We have 14 crystals that contain boron. We want one whose band gap is 2.6 eV, give or take 0.2 eV. Candidates are calculated one by one with PW91 in SIESTA 5.4.2. The calculations used structures already relaxed with a different method, PBE.

The mean atomic mass of each candidate is known in advance. Here it is.

| candidate | structure | mean atomic mass (u) |
|---|---|---|
| AlIn2B5N8 | P3m1 | 26.4 |
| NbBO4 | I4_1/amd | 28.0 |
| TiNbB2 | Pmn2_1 | 40.6 |
| CaPtB2O6 | R-3 | 35.3 |
| AlBN2 | P3m1 | 16.5 |
| Ti6Si2B | P-62m | 39.4 |
| HfB2O5 | P2_1/c | 35.0 |
| Re3B | Cmcm | 142.4 |
| InBPN | P3m1 | 42.7 |
| Al2B3N5 | Cm | 15.6 |
| Al5Ga2BN8 | P3m1 | 24.8 |
| AlGaBP3 | C222_1 | 33.4 |
| Al2BAs3 | P3m1 | 48.3 |
| AlB2P3 | P3m1 | 23.6 |

We use a rule from earlier results for crystals that contain boron. A higher mean atomic mass usually comes with a smaller band gap. This guides the choice.

First up is Al2BAs3, with a result of 0.4 eV.

Too low. The next candidate should have a lower mean atomic mass. We take Al2B3N5 (15.6 u), which gives 2.5 eV.

So this crystal is the one sought. We stop here.